A target maximum zone-centre phonon frequency without LO shift among crystals of three elements

The question is which of 9 crystals of three elements reaches a maximum zone-centre phonon frequency without LO shift of 541.5 cm⁻¹, with a tolerance of 20.0 cm⁻¹. PBE calculations in GPAW test one candidate at a time.

Each candidate's bulk modulus is known from earlier calculations and appears in the following table.

| candidate | structure | bulk modulus (GPa) |
|---|---|---|
| Ca3Te2Se | P-6m2 | 39.4 |
| ZnSnAs2 | I-42d | 53.9 |
| Li2LaAl | Heusler | 40.6 |
| HfTaC2 | P4/mmm | 282.6 |
| Ga2BP3 | P3m1 | 93.2 |
| Ge2SeS | R-3m | 61.7 |
| Si6SnC | R3m | 92.0 |
| Si5SnC6 | P31m | 196.4 |
| NaLaGa8 | C2/m | 51.9 |

Among crystals of three elements, a higher bulk modulus mostly goes with a higher maximum zone-centre phonon frequency without LO shift, according to earlier results. The choice of candidate follows this.

1. The search starts with Ca3Te2Se, which gives 246.7 cm⁻¹.
2. The result is too low. Next is Si6SnC, whose bulk modulus is higher at 92.0 GPa, and it gives 543.0 cm⁻¹.

It is therefore the crystal that was sought, and no further candidates need checking.